**A screen of crystals of three elements by band gap**

The aim is to find, among 12 crystals of three elements, a crystal whose band gap is 1.21 eV to within 0.10 eV. Candidates were calculated one after another using PBE in CP2K. Structural relaxation was carried out beforehand with LDA, and the resulting structures were used without further change.

Each candidate is listed below together with its known mean atomic mass.

```
candidate,mean atomic mass (u)
AgGaS2 (I-42d),60
CoWAs (P4/nmm),106
NiRuSi2 (P2_1),54
AgTcO4 (I4_1/a),45
LuScO3 (P3m1),54
Zr3HfSe8 (P-4m2),90
HfMoN2 (P-6m2),76
GaInSe3 (Cm),84
Fe3Ni3Pt2 (P4mm),92
AlInO3 (P6_3/mmc),38
ZrV4N5 (I4/mmm),37
Ti3SnO8 (P3m1),33
```

The selection is guided by earlier results for crystals of three elements: in these, a higher mean atomic mass mostly goes with a smaller band gap.

The search begins with Ti3SnO8, which gives 3.63 eV. As the result exceeds the target, the search moves to a higher mean atomic mass. The next candidate, HfMoN2 (76 u), yields 0.00 eV. The last two results define a straight line. It reaches the target at a mean atomic mass of about 62 u. Among those left, AgGaS2 is closest, at 60 u, and gives 0.99 eV. To raise the result, a candidate with a lower mean atomic mass is needed. NiRuSi2, at 54 u, gives 0.00 eV. With NiRuSi2, the result departed from the target despite the rule of thumb. Other factors besides the mean atomic mass evidently play a part, and the search goes on. The next candidate is AlInO3, selected for its lower mean atomic mass of 38 u, since the previous value was too low. Its result is 2.53 eV. Linear estimate from the last two points: target at a mean atomic mass of about 46 u. Closest remaining candidate: AgTcO4, at 45 u. Result: 1.17 eV. This crystal meets the target within the tolerance and is the one sought.